## Search over pressure for the change in volume per atom of Hf3N2O3 (Cmcm)

The aim was a change in volume per atom of -1.01 % for Hf3N2O3 (Cmcm), with a tolerance of 0.10 %, reached by varying the pressure. All runs were done in UPET 0.3.1 at the PET-OMat-S level. Runs were available for 2, 4, 6 and 8 GPa, and only for these.

The run at 4 GPa came first and yielded -2.04 %.
The value was below the target. With one run only the direction was unknown, so 6 GPa was tried next, giving -2.98 %.
The straight line through the last two points crossed the target at about 1.8 GPa. At 2 GPa, the nearest setting, the result was -1.05 %.
The search ended here, since the result was within the tolerance.